At what biaxial strain in the (001) plane does Si3GeC4 (Pmm2) have a volume per atom of 10.25 Å³, within 0.03 Å³? LDA runs in CP2K 2026.2 are used to find out. Runs are possible only at -3, -2, -1 and 0 %.

Run one: 0 %, giving 10.82 Å³. The value so far is too high. Since stretching a crystal usually gives it more volume, the next setting is -1 %. It gives 10.63 Å³. From the last two runs, a linear estimate gives roughly -3.0 %. -3 % is the nearest setting on offer, and it yields 10.25 Å³. That is within the tolerance of the target, so the search ends.